Among 10 crystals of space group P2/c, which one has a band gap of 2.261 eV, to within 0.100 eV? Each candidate is calculated in turn with PBEsol, using the unnamed plane-wave code. Earlier calculations have already provided the formation energy for all the candidates, which are listed here.

```
candidate  formation energy (eV/atom)
LuNbO4                        −3.2009
NbNiO4                        −1.8458
TaNb2In                        0.1966
ZnMoO4                        −1.8467
YNbO4                         −3.2504
SnSiO3                        −2.1775
NiWS4                         −0.4310
CaCuAuSn2                     −0.4311
NiWO4                         −1.7090
Mg2ZnPb2                       0.0707
```

In earlier results for crystals of space group P2/c, crystals with a higher formation energy have usually had a smaller band gap. The search makes use of this trend.

Our first candidate, NbNiO4, gives 0.000 eV. To bring the value up, we pick a crystal with a lower formation energy: YNbO4, at −3.2504 eV/atom. This gives 3.397 eV. Too high. A higher formation energy should help, so SnSiO3 is next, with a formation energy of −2.1775 eV/atom. It gives 2.259 eV. That matches the target of 2.261 eV within the tolerance, and the search is complete after three runs.